For GaAlP2 (R3m), at which biaxial strain in the (11-20) plane does the mean nearest-neighbour distance come to 2.3934 Å within 0.0010 Å? This is settled by MACE-MPA-0 calculations in MACE 0.3.16. Runs can only be done at 0, +1, +2 and +3 %. Nothing in between is available.

At 0 % the calculation returns 2.3791 Å. Current result too low. Physically, stretching a crystal usually moves its atoms apart. That points towards +1 %, which returns 2.3870 Å. By a linear estimate the target sits at about +1.8 %, so the next run is at the nearest available setting, +2 %. Result: 2.3937 Å. Inside the tolerance, so no further runs are needed. Three runs in all.